**Picking a crystal by its density: a look at crystals of space group Pmm2**

Among 11 crystals of space group Pmm2, we calculate the density of one candidate at a time with vdW-DF-cx in SIESTA 5.4.2, looking for one within 0.300 g/cm³ of 3.517 g/cm³.

The table below gives the mean atomic mass, which is known for all candidates:

```
candidate   mean atomic mass (u)
ZrTiPb2O6                     65
Mg3ZnO4                       25
VW2MoS8                       64
TiHgCl2O2                     59
Re3SnSe4S4                    93
CaTiCl2O2                     32
Hf2SiSnO8                     53
CrMoN2                        44
NbPtIrW5                     175
CdHgSeS                      106
Cu3Ag3Bi2                    117
```

Among crystals of space group Pmm2, a higher mean atomic mass has mostly gone together with a higher density in earlier results. That helps decide which candidate to try.

ZrTiPb2O6 goes first, and its density comes out at 7.923 g/cm³. The result is above the target, so we turn to a crystal with a lower mean atomic mass, namely Mg3ZnO4 (25 u), which gives 3.663 g/cm³. With this result, the search is over: this is the crystal we wanted, found after two runs.